Matching a desired transverse speed of sound within crystals of space group P3m1

Among 13 crystals of space group P3m1, the one with a transverse speed of sound of 2.67 km/s, within 0.03 km/s, was sought. The transverse speed of sound was calculated for one candidate at a time with rigid-ion Morse in LAMMPS 22 Jul 2025.

The mean atomic mass of each candidate is already known and is listed below.

```
candidate    mean atomic mass (u)
MgZn5O6                     37.27
ZnCoO2                      39.08
MnZn5O6                     39.82
MgCo7O8                     35.30
Mg3ZnO4                     25.29
MnZnO2                      38.08
CaZnO2                      34.36
Mg3ZnSiGeO8                 26.21
Mg4TiSiO8                   21.51
Mg3Co5O8                    30.97
Mg4Zn3NiO8                  30.00
MgZn2O3                     33.84
Zn5CoO6                     40.15
```

Among crystals of space group P3m1, a higher mean atomic mass has been found in earlier results to go mostly with a lower transverse speed of sound, and the choice of candidates was guided accordingly.

1. The first candidate is Mg3Co5O8, whose transverse speed of sound was calculated as 2.74 km/s.
2. A crystal with a higher mean atomic mass was needed after this high value, and MgZn2O3, at 33.84 u, was calculated, giving 2.71 km/s.
3. According to a linear estimate, a mean atomic mass of about 37.67 u is required. The nearest candidate left is MgZn5O6, at 37.27 u, which gave 2.67 km/s.

The search was accordingly concluded, this crystal being the one that was looked for.